The task is to find the strain along [001] under uniaxial stress at which the mean nearest-neighbour distance of Sc2Ge3Te3Se3 (C2/m) reaches 2.7802 Å, within 0.0005 Å. PET-OMat-S calculations in UPET provide the answer. The available runs cover -0.8, 0, +0.8 and +1.6 % and no settings in between.

We start at 0 % and obtain 2.7835 Å. The current result is too high, and stretching a crystal usually moves its atoms apart. The search therefore tries -0.8 % next and obtains 2.7799 Å. That result meets the tolerance, and the search ends after two runs. An interpolation between runs puts the exact value of 2.7802 Å near -0.733 %.